We search 16 crystals that contain indium for an elastic constant C44 of 38.3 GPa, allowing a tolerance of 5.0 GPa. Each candidate is treated individually with UPET 0.3.1 at the PET-OMat-S level.

The following table gives the mean nearest-neighbour distance of the candidates, taken from previous calculations.

<table>
<tr><th>candidate</th><th>mean nearest-neighbour distance (Å)</th></tr>
<tr><td>MnInNiPd (F-43m)</td><td>2.7061</td></tr>
<tr><td>CaIn2Si2 (P4mm)</td><td>2.8093</td></tr>
<tr><td>InCuAgPd (P3m1)</td><td>2.7212</td></tr>
<tr><td>Sc4InN5 (I4/m)</td><td>2.2175</td></tr>
<tr><td>GaIn2N3 (I4/mmm)</td><td>2.2032</td></tr>
<tr><td>In3SbP2 (I-4m2)</td><td>2.6481</td></tr>
<tr><td>ScCrInC (P-6m2)</td><td>2.3357</td></tr>
<tr><td>MnInFeCo (F-43m)</td><td>2.5923</td></tr>
<tr><td>InCo2 (P6_3/mmc)</td><td>2.5368</td></tr>
<tr><td>Ga3InBAs5 (R3m)</td><td>2.3920</td></tr>
<tr><td>InP (zinc blende)</td><td>2.5805</td></tr>
<tr><td>AlInP2 (R3m)</td><td>2.4257</td></tr>
<tr><td>In2NiCu2Pd (P-6m2)</td><td>2.5944</td></tr>
<tr><td>InAgSn (P3m1)</td><td>2.9835</td></tr>
<tr><td>In2SbP (R-3m)</td><td>2.8553</td></tr>
<tr><td>GaIn2BBi4 (P3m1)</td><td>2.7189</td></tr>
</table>

For crystals that contain indium, prior data suggest that the mean nearest-neighbour distance and the elastic constant C44 move in opposite directions: a larger mean nearest-neighbour distance mostly coincides with a lower elastic constant C44. This relation is used to guide the search.

We begin with CaIn2Si2, for which the elastic constant C44 comes out as 15.6 GPa.

This result is too low, so a crystal with a smaller mean nearest-neighbour distance is chosen next: MnInNiPd, with a mean nearest-neighbour distance of 2.7061 Å. It gives 63.3 GPa.

The linear estimate based on the preceding two results gives a mean nearest-neighbour distance of roughly 2.7602 Å. We therefore calculate InCuAgPd (2.7212 Å), the closest remaining candidate, and obtain 37.3 GPa.

Accordingly, this is the crystal in question, and the search ends here.